**Screening sheets that contain molybdenum for a target value of the minimum direct gap**

Among 15 sheets that contain molybdenum, one is sought whose minimum direct gap equals 0.922 eV within 0.040 eV. The candidates are calculated one after the other with PBE+D3(BJ) in GPAW 26.7.0.

Earlier calculations give the following values of mean nearest-neighbour distance for the candidates.

```
candidate                     form  mean nearest-neighbour distance (Å)
WMo2Se3S3             single layer                                 2.44
WMo3S8                single layer                                 2.40
WMo3Se7S              single layer                                 2.50
MoTe2      turned 180°, Te over Te                                 2.71
WMoO4                     2 layers                                 2.03
MoPBr                 single layer                                 2.51
Mo3SeS5               single layer                                 2.42
MoSeS          parallel, Se over S                                 2.45
W2Mo2SeS7             single layer                                 2.41
MoTeSe        parallel, Te over Mo                                 2.60
WMoSe3S               single layer                                 2.47
Mo2SeS3               single layer                                 2.42
MoAsF                     2 layers                                 2.31
MoS2        turned 180°, S over Mo                                 2.40
ZrMo2O8               single layer                                 1.78
```

Among sheets that contain molybdenum, the minimum direct gap has in earlier results mostly fallen as the mean nearest-neighbour distance rises, and the search is guided accordingly. For WMoO4, the first candidate, the calculation gives 1.527 eV. The result lies above the target. The next choice is therefore MoAsF, whose mean nearest-neighbour distance of 2.31 Å is larger. Its result is 0.942 eV. This lies within the tolerance, and the crystal is accordingly the one sought.